A crystal with the wanted minimum direct gap among crystals of space group Pmm2

Which of these 9 crystals of space group Pmm2 has a minimum direct gap of 1.7 eV, within 0.1 eV? I calculated the minimum direct gap one candidate at a time with PBE+D3(BJ) in Quantum ESPRESSO 7.5. Before these calculations, the structures had been relaxed with PBE.

Known mean atomic mass for all candidates:

| candidate | mean atomic mass (u) |
|---|---|
| Mg3HgSe2S2 | 62 |
| Al2InP3 | 44 |
| AuSn2PO6 | 56 |
| AuSn2SbO6 | 65 |
| Mg2Cd2TeSe3 | 80 |
| Zn3HgSe2S2 | 77 |
| Cd3HgSe2S2 | 95 |
| AuSn2AsO6 | 61 |
| Zn2Cd2TeSe3 | 90 |

For crystals of space group Pmm2, previous results show the minimum direct gap is mostly smaller where the mean atomic mass is higher. We use this to pick the next candidate.

Candidate 1 is AuSn2SbO6, with a minimum direct gap of 0.9 eV. That's too low, so next is a crystal with a lower mean atomic mass: Al2InP3, at 44 u. It gives 1.6 eV. That matches the target of 1.7 eV, and the search is done after two runs.